# Strain normal to the plane of WMo4C5 (Amm2) as a function of biaxial strain in the (001) plane

This section determines the biaxial strain in the (001) plane at which the strain normal to the plane of WMo4C5 (Amm2) reaches −0.60 %, within 0.10 %, using MACE-MPA-0 calculations in MACE. Calculations are available only at the settings -1.6, -0.8, +0.8 and +1.6 %.

The opening run is made at +1.6 % and gives −1.32 %.
It is known that a crystal that is stretched in a plane usually gets thinner across it. As the result so far is too low, the search moves to +0.8 %, where the value is −0.67 %.
The target of −0.60 % is thereby met within the tolerance, and the search ends after two runs.